### Selecting among scandium-doped crystals a crystal with a prescribed substitution energy

Among 8 scandium-doped crystals, one is sought whose substitution energy equals -0.302 eV within 0.050 eV. The candidates are calculated one after the other with LDA in VASP 6.6.1. Earlier calculations give the following values of change in volume per atom for the candidates.

```
candidate,crystal structure,defect,change in volume (%)
Sr3Ca2O5,C2/m,"Sc-doped, cell of 30 atoms",-3.438
YAg2,I4/mmm,"Sc-doped, cell of 27 atoms",-1.292
HfC,rock salt,"Sc-doped, cell of 32 atoms",-0.033
CaZrO3,P3m1,"Sc-doped, +2% biaxial strain in the (0001) plane, cell of 30 atoms",0.172
La3YAs4,I4/mmm,"Sc-doped, cell of 32 atoms",-0.744
ZrHf2Al,Pmm2,"Sc-doped, cell of 32 atoms",0.158
ZrCo2,cubic Laves,"Sc-doped, cell of 24 atoms",-0.387
ZrHfN2,P-3m1,"Sc-doped, cell of 32 atoms",-0.373
```

Since earlier results for scandium-doped crystals show that a larger change in volume per atom mostly accompanies a higher substitution energy, this relation serves as a guide in choosing among the candidates.

For Sc-doped La3YAs4, the first candidate, the calculation gives 0.899 eV. The value is too high. Taking Sc-doped YAg2 next, whose change in volume per atom is -1.292 % and thus smaller, gives 0.129 eV. As the value exceeds the target, the next candidate should have a smaller change in volume per atom. This is Sc-doped Sr3Ca2O5, at -3.438 %, which gives -0.285 eV. The result matches the target of -0.302 eV within the tolerance, so this crystal is the one looked for, found after three runs.